## Exercise: screening crystals that contain germanium by effective hole mass

Calculations with LDA in GPAW 26.7.0, one candidate at a time, are used to find which of 10 crystals that contain germanium has an effective hole mass of 0.229 mₑ, within 0.040 mₑ. A relaxation with r2SCAN+rVV10 preceded these calculations and provided the crystal structures.

Earlier calculations give the minimum direct gap of each candidate, listed in the table below.

| candidate | structure | minimum direct gap (eV) |
|---|---|---|
| ScGe2SbS5 | P3m1 | 0.82 |
| ScGe2SbSe5 | P3m1 | 0.67 |
| GeSnS4 | P-3m1 | 0.94 |
| Ge4Te2SeS | Pm | 0.29 |
| GeICl | Pnma | 2.34 |
| Ge4SnTe4Se | R3m | 0.59 |
| GeBi3SbTe7 | P3m1 | 0.41 |
| MgZrGe2O5 | P3m1 | 1.17 |
| Ge2BiSbTe5 | P3m1 | 0.50 |
| GeSnSe2 | Pm | 0.83 |

Among crystals that contain germanium, a larger minimum direct gap mostly goes with a larger effective hole mass, according to earlier results. This helps us choose the next candidate.

Starting with GeSnSe2, we find an effective hole mass of 0.331 mₑ. This is too high, so we turn to a crystal with a smaller minimum direct gap: ScGe2SbS5, with 0.82 eV. It gives 0.558 mₑ. For ScGe2SbS5 the result moved the wrong way. The minimum direct gap is a useful guide but not a complete one, so we continue. Since the value is too high, we look for a smaller minimum direct gap. ScGe2SbSe5, at 0.67 eV, gives 1.042 mₑ. Here the guide fails, since ScGe2SbSe5 moved away from the target. The minimum direct gap is only part of the story, so we keep searching. We are above the target, so we move to Ge4Te2SeS, with a smaller minimum direct gap of 0.29 eV. Its result is 0.229 mₑ. This is the crystal we were looking for, so the search ends after four runs.